We look for the share of W replaced by Mo at which WO3 (ReO3 type) has a lattice parameter a of 3.796 Å. A result within 0.001 Å of this counts as a match. All runs use PBEsol in VASP. Before we look for an answer, keep in mind that calculations can only be run at a fixed set of settings, namely 0, 33.3, 66.7 and 100 %.

We begin at 33.3 %. This first run gives 3.802 Å.

So far the value is too high. To learn which way to move, we need a second point, and we take it at 66.7 %. The result is 3.796 Å. That result lies within the tolerance, and we can stop here. The search took two runs.